Search among crystals of space group Pm for a target minimum direct gap

Among 9 crystals of space group Pm, one with a minimum direct gap of 1.446 eV, within 0.100 eV, is sought. The minimum direct gap is calculated for one candidate after another with HSE06@PBE in GPAW. Relaxation of the structures had been carried out beforehand with PBEsol.

Known values of the mean atomic mass are given for all candidates in the following table.

| candidate | mean atomic mass (u) |
|---|---|
| Cd6HgPbSe8 | 107.1 |
| Zr3HfSe8 | 90.3 |
| Zn3CdTe4 | 102.4 |
| Al3InP4 | 40.0 |
| Ba3CdF8 | 56.4 |
| Zn3CdO4 | 46.6 |
| ZrHfPb2O6 | 78.0 |
| Zn3CdSe4 | 78.1 |
| Zn3CdS4 | 54.6 |

The choice is guided by earlier results for crystals of space group Pm, in which those with a higher mean atomic mass mostly have a smaller minimum direct gap.

As the first candidate, ZrHfPb2O6 is calculated, and its minimum direct gap comes out as 3.936 eV. The result exceeds the target, and a candidate with a higher mean atomic mass is therefore chosen, namely Cd6HgPbSe8 (107.1 u). It yields 1.534 eV. The crystal sought is thus found after two runs.